## Choice of the pressure for a prescribed lattice parameter a of LaVO4 (I4_1/amd)

At which pressure does LaVO4 (I4_1/amd) attain a lattice parameter a of 7.320 Å (tolerance 0.006 Å)? This is addressed with PBEsol calculations performed in the unnamed code. Calculations are available only at the following settings: 0, 1.5, 3 and 4.5 GPa.

Starting at 1.5 GPa, the calculation returns 7.391 Å.

The current value is too high. Since pressure usually shortens the lattice parameters, the next run uses 4.5 GPa and gives 7.321 Å.

As this is within tolerance of the target value, no further runs are needed.